Let us find, among 9 crystals of space group P4/nmm, one whose maximum zone-centre phonon frequency without LO shift is 287.8 cm⁻¹ within 7.0 cm⁻¹. We calculate the candidates one by one with PET-OMat-S in UPET. Earlier calculations give the volume per atom for each candidate, as listed here.

| candidate | volume per atom (Å³) |
|---|---|
| HfMnP | 14.4 |
| TaRh | 16.3 |
| CuMo | 14.1 |
| LaZn2SnAs | 22.7 |
| Bi | 35.2 |
| LiScC2 | 10.8 |
| HfSiSe | 18.4 |
| TiRu | 15.1 |
| MgAuBi | 24.7 |

To choose the next candidate, we use a trend from earlier results for crystals of space group P4/nmm: where the volume per atom is larger, the maximum zone-centre phonon frequency without LO shift is mostly lower.

The first candidate is TaRh. Its maximum zone-centre phonon frequency without LO shift comes out as 196.9 cm⁻¹.

Being below the target, the result points to a smaller volume per atom. For HfMnP (volume per atom 14.4 Å³), the calculation gave 369.3 cm⁻¹.

Drawing a straight line through the last two points, we expect the target near a volume per atom of 15.3 Å³. The closest candidate left is TiRu, at 15.1 Å³. Its result is 281.7 cm⁻¹.

That matches the target of 287.8 cm⁻¹, so the search ends with this crystal.